Which biaxial strain in the (001) plane gives Mg3ZnO4 (P4/mmm) the density we want?

The task is to find the biaxial strain in the (001) plane at which Mg3ZnO4 (P4/mmm) has a density of 4.493 g/cm³, within 0.007 g/cm³, using PBEsol calculations in VASP 6.6.1. Here the choice is restricted: a run can be set up at -2.4, -1.6, -0.8 and 0 %, but nowhere else.

A first calculation is made at 0 %. It returns 4.445 g/cm³.

It is well established that stretching a crystal usually lowers its density. Given that the current value is too low, -1.6 % is the natural next choice, and it yields 4.534 g/cm³.

Going by a straight line through the last two runs, the target should be near -0.86 %. The nearest setting, -0.8 %, produces 4.490 g/cm³.

This lands close enough to the target of 4.493 g/cm³, and the search stops there.